Ti4IrW3Si8 (Pm): the pressure that gives a lattice parameter b of 3.91 Å within 0.01 Å is sought. Each run uses LDA in SIESTA. Runs are possible only at 0, 4, 8 and 12 GPa.

First run at 8 GPa gives 3.88 Å. Current result: too low. Because pressure usually shortens the lattice parameters, 0 GPa is the setting to try next. The run gives 3.93 Å. Straight-line estimate: 3.2 GPa. Next run at 4 GPa, the nearest available, returns 3.91 Å. The target is met within tolerance after three runs. No further runs.